Which of 10 crystals that contain magnesium has a bulk modulus of 75.08 GPa, within 4.00 GPa? We answer this by calculating one candidate at a time with PBEsol in SIESTA.

The following table gives, for each candidate, the volume per atom as found in earlier calculations.

<table>
<tr><th>candidate</th><th>volume per atom (Å³)</th></tr>
<tr><td>MgAu (CsCl type)</td><td>17.4</td></tr>
<tr><td>MgZnSn2O6 (R3)</td><td>11.6</td></tr>
<tr><td>K2MgH4 (I4/mmm)</td><td>15.5</td></tr>
<tr><td>Mg3ZnSe4 (Pm-3m)</td><td>20.2</td></tr>
<tr><td>Mg3BN3 (P4/mmm)</td><td>10.9</td></tr>
<tr><td>MgIn4HgS8 (F-43m)</td><td>23.1</td></tr>
<tr><td>MgGeN2 (P3m1)</td><td>12.3</td></tr>
<tr><td>MgTe (rock salt)</td><td>26.4</td></tr>
<tr><td>MgZnCdSnO4 (Pmmm)</td><td>12.5</td></tr>
<tr><td>MgAuSn (half-Heusler)</td><td>22.4</td></tr>
</table>

Earlier results for crystals that contain magnesium show that those with a larger volume per atom mostly have a lower bulk modulus. This guides the choice of the next candidate. We start with MgZnCdSnO4 and obtain a bulk modulus of 139.93 GPa. The result is above the target. We therefore choose a candidate with a larger volume per atom, namely MgAuSn (22.4 Å³), and obtain 75.02 GPa. The search is complete: this is the crystal we were after, found after two runs.